Using VASP 6.6.1 with PBE, runs at several settings were made to find the biaxial strain in the (11-20) plane at which the mean nearest-neighbour distance of Zn3Hg5SeS7 (P3m1) is 2.4834 Å, within 0.0010 Å. Only the settings -1.5, -1, -0.5 and 0 % were available for the runs.

A first run was made at 0 % and gave 2.4866 Å. It is known that stretching a crystal usually moves its atoms apart. As the current value was too high, this pointed towards -0.5 %, and that run returned 2.4808 Å. Neither -0.5 % nor 0 % meets the tolerance, although the target of 2.4834 Å lies between their results and the two settings are neighbours. The closest result is 2.4808 Å, from -0.5 %. Drawing a straight line between both results gives about -0.28 % for the target.